## ScInN2 (Pmm2) and biaxial strain in the (001) plane: a step-by-step search for a wanted density

This search asks which biaxial strain in the (001) plane gives ScInN2 (Pmm2) a density of 6.457 g/cm³, with a tolerance of 0.010 g/cm³. The answer comes from a series of calculations with MACE-MPA-0 in MACE. Only -1.5, -0.75, 0, +0.75 and +1.5 % are available as settings for the runs, and any answer must be chosen from among them.

Our first calculation, at +0.75 %, yields 6.316 g/cm³. With a value that is too low, we can use what physics tells us to pick the next setting. In this case stretching a crystal usually lowers its density, which points toward 0 %, and that setting gives 6.385 g/cm³. From a linear estimate based on the latest two runs, the target should be reached at about -0.78 %. We choose -0.75 % as the nearest setting and obtain 6.453 g/cm³. That result is close enough to the target, 6.457 g/cm³, and the search ends after three runs.